The aim is to find, among 12 crystals of space group P6_3mc, one with a minimum direct gap of 3.94 eV ± 0.20 eV. Candidates are calculated one by one with PBEsol in GPAW 26.7.0. Relaxation of the structures was done earlier with PBE, not with the method used here.

We already have the mean atomic mass for every candidate, as follows.

```json
[
  {"candidate": "TiSiO4", "mean atomic mass (u)": 23.3},
  {"candidate": "ZnCdTe2", "mean atomic mass (u)": 108.2},
  {"candidate": "MgZnSe2", "mean atomic mass (u)": 61.9},
  {"candidate": "MgHgSe2", "mean atomic mass (u)": 95.7},
  {"candidate": "K6ZnTe4", "mean atomic mass (u)": 73.7},
  {"candidate": "MgZn2O3", "mean atomic mass (u)": 33.8},
  {"candidate": "ZnPbTe2", "mean atomic mass (u)": 131.9},
  {"candidate": "ZrSiO4", "mean atomic mass (u)": 30.6},
  {"candidate": "HfSiO4", "mean atomic mass (u)": 45.1},
  {"candidate": "HfSi2C3", "mean atomic mass (u)": 45.1},
  {"candidate": "Si2GeC3", "mean atomic mass (u)": 27.5},
  {"candidate": "GaPb3PO7", "mean atomic mass (u)": 69.5}
]
```

For crystals of space group P6_3mc, a higher mean atomic mass mostly goes with a smaller minimum direct gap. The choice of candidate follows this.

First candidate: HfSi2C3. Result: 0.90 eV. This is too low. A crystal with a lower mean atomic mass is next: TiSiO4, with 23.3 u. It gives 4.00 eV. This is the crystal sought. The search ends after two runs.